**Which of the crystals that contain magnesium has the Debye temperature we want**

We have 12 crystals that contain magnesium and want the one whose Debye temperature is 334.55 K, within 20.00 K. Each candidate gets its own r2SCAN calculation in VASP, one after another.

The earlier calculations give us the mean nearest-neighbour distance of every candidate, as the table shows:

```
candidate                  mean nearest-neighbour distance (Å)
Mg3ZnO4 (Pm-3m)                                         2.1095
Sr3MgO4 (Pm-3m)                                         2.5067
MgHgPb2As4 (I-4)                                        2.6512
SrMgO2 (P4/mmm)                                         2.4018
YbMg2Sb2 (P-3m1)                                        2.9214
Mg2SiPbP4 (I-4)                                         2.3699
LaMg3 (Fm-3m)                                           3.2424
Mg4CdSe3S2 (I-4m2)                                      2.5148
Mg2SiSnAs4 (I-4)                                        2.4572
MgCd2Te3 (P6_3mc)                                       2.8201
MgAgF3 (cubic perovskite)                               2.1124
MgNi2Sn (Heusler)                                       2.6455
```

Among earlier results for crystals that contain magnesium, those with a larger mean nearest-neighbour distance mostly have a lower Debye temperature, so that is what guides the choice here.

The first candidate is YbMg2Sb2, with a Debye temperature of 259.98 K. The value is too low. The next choice is therefore MgCd2Te3, which has a smaller mean nearest-neighbour distance of 2.8201 Å, and its result is 168.23 K. The result for MgCd2Te3 moved away from the target, against the rule of thumb, so the mean nearest-neighbour distance isn't the whole story. Still, the search goes on. Since that is too low, Mg4CdSe3S2, with a smaller mean nearest-neighbour distance of 2.5148 Å, is next. Result: 266.20 K. The linear estimate from the last two results is a mean nearest-neighbour distance of about 2.3018 Å. Of those left, Mg2SiPbP4 is nearest, with 2.3699 Å, and it comes out at 340.55 K. So the search stops here, since this crystal is the one we were after, found after four runs.